## How the share of Cd replaced by Zn sets the transverse speed of sound of CdO (rock salt)

Calculations with PBE, run in the unnamed code, are used to find the share of Cd replaced by Zn that brings the transverse speed of sound of CdO (rock salt) to 3.03 km/s, allowing 0.03 km/s either way. Any answer has to come from a short list, since runs are available at 0, 25, 50, 75 and 100 % and nowhere in between.

A first calculation at 50 % comes out at 2.60 km/s. The value falls short of the target. With only one point, the direction is not yet clear, so we try 0 % next, which yields 2.38 km/s. The last step went the wrong way, so the next run is at 100 %, on the other side. It gives 3.03 km/s. Close enough to the target of 3.03 km/s, that result ends the search.